# Finding a crystal with a given density of states near the Fermi level among crystals that contain niobium

The task: find one of 10 crystals that contain niobium whose density of states near the Fermi level is 1.02 states/eV per atom, within 0.03 states/eV per atom. We calculate candidates one by one with r2SCAN in the unnamed plane-wave code. We already know the mean nearest-neighbour distance of every candidate from earlier calculations. Here they are.

```
candidate          mean nearest-neighbour distance (Å)
TaNb2W (F-43m)                                    2.82
Nb4CrN5 (I4/mmm)                                  2.14
Ta2NbC3 (I4/mmm)                                  2.21
Hf2NbN (Cmmm)                                     2.20
Nb2VNi (Ama2)                                     2.52
Zr2HfNb2N5 (R3m)                                  2.24
LiNb2O5 (Cmmm)                                    2.07
NbAl2Ni (I4/mmm)                                  2.66
Ta2NbCN2 (P3m1)                                   2.22
BaSrZrNbO6 (Pmmm)                                 2.21
```

Earlier results for crystals that contain niobium show that those with a larger mean nearest-neighbour distance mostly have a higher density of states near the Fermi level. We use this to guide the choice. Ta2NbCN2 goes first. It gives 0.39 states/eV per atom. Below the target. Next comes NbAl2Ni, with a larger mean nearest-neighbour distance of 2.66 Å. It gives 0.70 states/eV per atom. Too low. TaNb2W has a larger mean nearest-neighbour distance, 2.82 Å. Its result is 1.04 states/eV per atom. This is within the tolerance of the target, and the search stops after three runs.